## Finding the pressure that gives MgSnPbBr6 (P312) the minimum direct gap we want

So, for MgSnPbBr6 (P312): which pressure brings its minimum direct gap to 1.955 eV, to within 0.020 eV? We'll work it out with RPBE, using GPAW. For the structures, we started from ones relaxed with PBEsol. Keep in mind that the choices are 0, 2, 4, 6 and 8 GPa. We can't do a run at any other setting.

Our first run is at 0 GPa, and it comes out at 2.070 eV. Here the first run already used the outermost setting and landed too high. With only one side left to try, we take 4 GPa, and the result is 1.905 eV. The linear estimate from the last two runs puts the target at about 2.8 GPa. At 2 GPa, the nearest option, we get 1.992 eV. Neither 2 GPa nor 4 GPa gets within the tolerance of the target, even though 1.955 eV falls between their results and there is no setting in between. Of the two, 2 GPa comes closest, at 1.992 eV. Drawing a line between them, we'd expect to reach the target near 2.9 GPa.